Target transverse speed of sound: 2.26 km/s, within 0.05 km/s. Candidates: 14 crystals that contain palladium. Calculated one by one, PET-OMat-S, UPET 0.3.1. Earlier calculations give the volume per atom of each candidate. They are listed below.

| candidate | structure | volume per atom (Å³) |
|---|---|---|
| Fe3Co2Pd | P4/mmm | 12.3 |
| MnCo2Pd | P4mm | 12.6 |
| PdPtSn2 | P-3m1 | 20.8 |
| PdWS4 | Imma | 20.4 |
| Ti2PdIrSi4 | Pm | 14.7 |
| Fe5Pd4Pt | P4/mmm | 13.8 |
| Ni2PdRuGe4 | Pm | 14.8 |
| Ca2CdPd | Amm2 | 27.0 |
| Sr2Pd3Pt | R-3m | 20.7 |
| Ni3PdSiGe | Pmma | 12.6 |
| Fe2NiPd | Pmm2 | 12.6 |
| Ni3Pd | R-3m | 12.1 |
| MnFePdPt | Pmm2 | 14.4 |
| PdPt | P4/mmm | 15.4 |

Earlier results on crystals that contain palladium: as the volume per atom rises, the transverse speed of sound mostly falls. A larger volume per atom usually means a lower transverse speed of sound. This guides which candidate to try.

Began with PdPtSn2, which gives 1.75 km/s. Too low a result points to a smaller volume per atom, and PdPt, at 15.4 Å³, is calculated next, yielding 1.66 km/s. Result for PdPt went the wrong way. Volume per atom alone does not decide it. Continuing. Under target, so smaller volume per atom next. Candidate Ni3Pd, volume per atom 12.1 Å³. Result: 2.87 km/s. Linear estimate: volume per atom near 13.8 Å³. Nearest remaining candidate is Fe5Pd4Pt, at 13.8 Å³. Got 2.68 km/s. Over target, so larger volume per atom next. Candidate Ni2PdRuGe4, volume per atom 14.8 Å³. Result: 2.29 km/s. The crystal we looked for is found. The search ends.